### Finding the biaxial strain in the (001) plane that gives MnO2 (Fd-3m) a chosen band gap

Goal: find the biaxial strain in the (001) plane at which the band gap of MnO2 (Fd-3m) equals 0.275 eV to within 0.008 eV. Method: PBEsol calculations in VASP 6.6.1. The available settings are -2.25, -1.5, -0.75 and 0 %. Values between them cannot be run.

At −2.25 %, the first run gives 0.159 eV. The result of the first run, made at the edge of the range of settings, was below the target. This leaves settings on one side only. Of these, −0.75 % is run next, with the result 0.273 eV. No further runs are needed, because this value is within the tolerance. In total, the search took two runs.